## Finding a crystal with a given density of states at the Fermi level among crystals that contain titanium

Below, 9 crystals that contain titanium are examined one at a time until one has a density of states at the Fermi level within 0.01 states/eV per atom of 0.92 states/eV per atom. Each density of states at the Fermi level is calculated with r2SCAN in the unnamed code. The table below lists the volume per atom of each candidate, taken from earlier calculations.

| candidate | volume per atom (Å³) |
|---|---|
| TiN (rock salt) | 9.5 |
| TiAlW (P-6m2) | 15.8 |
| HfTiN2 (P4/mmm) | 10.7 |
| LaTiO3 (P3m1) | 13.3 |
| Ti3Sn (Cu3Au type) | 17.9 |
| Ti4In2BO (P-3m1) | 15.4 |
| TiB2 (P6/mmm) | 8.5 |
| Ti2CuAg (P4mm) | 15.5 |
| Ti2N (I4_1/amd) | 12.6 |

For crystals that contain titanium, earlier results suggest that a larger volume per atom usually comes with a higher density of states at the Fermi level, and the search follows this.

Starting with LaTiO3, we obtain 0.37 states/eV per atom.

The value lies below the target. The next candidate, Ti3Sn, has a larger volume per atom of 17.9 Å³ and yields 0.93 states/eV per atom.

This is the crystal we were looking for, and the search ends here.